This search runs through 10 films with (100) faces, one PW91 calculation in SIESTA 5.4.2 at a time, until a work function of 4.98 eV, within 0.04 eV, turns up. The following table collects the mean nearest-neighbour distance of each candidate, as known from earlier calculations.

| candidate | crystal structure | film | mean nearest-neighbour distance (Å) |
|---|---|---|---|
| LaCuSbO(100) | P4/nmm | 4.1 Å | 2.4162 |
| CuAu3Sn4(100) | C2/m | 5.5 Å | 2.7185 |
| TiPdSi2(100) | Pmn2_1 | 7.8 Å | 2.5099 |
| Ni3Mo(100) | Pmmn | 6.4 Å | 2.4917 |
| SnSb(100) | P4/mmm | 9.3 Å | 3.0261 |
| Li2NiAuO4(100) | I-4m2 | 10.8 Å | 1.9945 |
| Al2CuAg(100) | Imm2 | 7.3 Å | 2.6052 |
| TiCu(100) | P4/nmm | 6.2 Å | 2.5560 |
| MnO2(100) | rutile | 6.7 Å | 1.8592 |
| TiW4(100) | C2/m | 12.8 Å | 2.6404 |

The search draws on a trend in earlier results for films with (100) faces. Those with a larger mean nearest-neighbour distance mostly show a smaller work function.

We begin with TiPdSi2(100), which gives 4.49 eV. Since the value lies below the target, we choose LaCuSbO(100) for its smaller mean nearest-neighbour distance, 2.4162 Å. Its result is 4.22 eV. Against expectation, LaCuSbO(100) takes the result further from the target. The mean nearest-neighbour distance clearly does not settle everything, and the search goes on. To raise the value, we try Li2NiAuO4(100), with a mean nearest-neighbour distance of 1.9945 Å, which is smaller. It returns 4.95 eV. With that, the search finds its crystal and ends.